### Lanthanum-doped crystals screened for substitution energy

The task is to find, among 11 lanthanum-doped crystals, one with a substitution energy of 1.799 eV, within 0.080 eV. Candidates are calculated one by one with PET-OMat-S in UPET. For each candidate, the change in volume per atom is known from earlier calculations. The table shows these values.

```
candidate	crystal structure	defect	change in volume (%)
Ba3SrNb2O9	P-3m1	La-doped, cell of 30 atoms	-1.302
Ac2ZnPb	Heusler	La-doped, cell of 32 atoms	-0.639
ZrO2	rutile	La-doped, cell of 24 atoms	4.505
Sc2Si2O7	Fd-3m	La-doped, cell of 44 atoms	3.433
Sc2O3	C2/m	La-doped, cell of 30 atoms	4.263
CeMo2Si2C	Cmmm	La-doped, +1% biaxial strain in the (110) plane, cell of 24 atoms	0.348
YRu2Si2	I4/mmm	La-doped, cell of 25 atoms	1.345
MoN	P6_3mc	La-doped, cell of 32 atoms	4.315
Ba2SiTe4	P2_1/m	La-doped, cell of 28 atoms	-1.715
KBa4Sb3O	Fmmm	La-doped, cell of 36 atoms	-1.315
Ba2ZrTiO6	Fm-3m	La-doped, cell of 40 atoms	-0.753
```

The choice is guided by earlier results. For lanthanum-doped crystals, a larger change in volume per atom mostly means a higher substitution energy.

First comes La-doped Ba3SrNb2O9. The calculated substitution energy is -0.143 eV.

Since the result is too low, the next choice is La-doped Sc2Si2O7, with a larger change in volume per atom of 3.433 %. The calculation gives 1.241 eV.

This is too low. The next candidate should have a larger change in volume per atom. La-doped MoN, at 4.315 %, gives 1.795 eV.

Its result lies within the tolerance of the target value, 1.799 eV. This crystal is the one sought.